I want to find the share of Co replaced by Ni at which the lattice parameter a of Hf3Co2Si3 (Cmcm) reaches 3.8150 Å, within 0.0010 Å, using r2SCAN+rVV10 calculations in the unnamed code. My runs have to be done at one of 0, 25, 50, 75 and 100 %.

The first run, at 25 %, gives 3.7974 Å.
Too low. With a single point I cannot tell the direction, so I tried 75 % as well and got 3.8035 Å.
Still short of the target after a step the right way. I tried 100 %, further on: 3.8147 Å.
Good enough: the result is within tolerance, and I made three runs in total.